Strain along [11-20] under uniaxial stress as a control on the minimum direct gap of ScInN2 (R3m)

We sought the strain along [11-20] under uniaxial stress at which the minimum direct gap of ScInN2 (R3m) reached 1.721 eV to within 0.005 eV, using r2SCAN calculations in VASP. All structures had first been relaxed with PBEsol. The search was limited to the settings for which runs were possible, namely 0, +0.75, +1.5 and +2.25 %.

We started at +2.25 %, which gave 1.650 eV. Because the first run, at an extreme setting, already gave a value that was too low, the search could only move in one direction. +1.5 % came next and gave 1.684 eV. Following a straight line through the previous two runs to about +0.68 %, we ran at the nearest setting, +0.75 %, and obtained 1.719 eV. It was within the tolerance, so the search stopped there.